### Screening crystals of two elements for a chosen elastic constant C11

Let us find, among 9 crystals of two elements, one whose elastic constant C11 is 126.6 GPa within 8.0 GPa. We calculate the candidates one by one with PW91 in GPAW. Here is the formation energy of each candidate, taken from earlier calculations.

```
candidate           formation energy (eV/atom)
Al3Rh (Cu3Au type)                       -0.48
InSb (zinc blende)                       -0.14
AlSb (zinc blende)                       -0.22
GaP (zinc blende)                        -0.42
MgO (rock salt)                          -2.76
ZnSe (zinc blende)                       -0.73
AlSb (wurtzite)                          -0.21
BN (wurtzite)                            -1.20
GaSb (zinc blende)                       -0.18
```

Earlier results for crystals of two elements show that those with a higher formation energy mostly have a lower elastic constant C11. We use this to guide the choice.

1. First up is AlSb (zinc blende), with a result of 77.4 GPa.
2. This is too low, so a crystal with a lower formation energy is chosen next: Al3Rh, with a formation energy of -0.48 eV/atom. It gives 199.3 GPa.
3. A straight line through the last two results puts the target at a formation energy of about -0.32 eV/atom. Of the remaining candidates, GaP comes nearest (-0.42 eV/atom), and it gives 125.9 GPa.

The result is close enough, so the search can stop here with this crystal.